The aim is to find the share of Pt replaced by Au at which Pt (fcc) attains a lattice parameter a of 4.012 Å (tolerance 0.009 Å). Calculations with LDA in SIESTA 5.4.2 are used to answer this. Only the settings 0, 12.5, 50, 75 and 100 % are accessible to the calculations.

Starting at 0 %, the value obtained is 3.885 Å. An extreme setting was used for the first run, and the resulting value fell short of the target. The remaining settings all lie on one side of it. Of these, 12.5 % came next and gave 3.905 Å. A straight line through the last two runs reaches the target at about 79 %. The nearest available setting, 75 %, gives 4.017 Å. This meets the target within the tolerance. The search concludes after three runs.